This section searches for the share of Zn replaced by Hg at which ZnSe (wurtzite) has a mean nearest-neighbour distance of 2.48 Å, within 0.01 Å. The runs use r2SCAN in VASP 6.6.1. The data set covers 0, 25, 50, 75 and 100 % and no intermediate settings.

Starting at 0 % gives a value of 2.45 Å. With the first run at an extreme setting and a result below the target, there is no room to go further out. The search continues with 50 % and obtains 2.51 Å. A linear estimate from the previous two runs gives about 25 %. Next comes 25 %, the nearest available setting, with 2.48 Å. Since this lies within the tolerance of the target, no further runs are needed.